The aim was to find the strain along [010] under uniaxial stress that brings the mean nearest-neighbour distance of B2PN (Cm) to 1.618 Å, within 0.001 Å. The calculations used LDA in SIESTA 5.4.2. Calculations are available only at -1.5, -0.75, 0, +0.75 and +1.5 %.

We started at 0 % and obtained 1.609 Å. So far the result is too low. It is known that stretching a crystal usually moves its atoms apart. The search therefore moves to +1.5 %. There the value is 1.618 Å. This lies within the tolerance of the target value. No further runs are needed.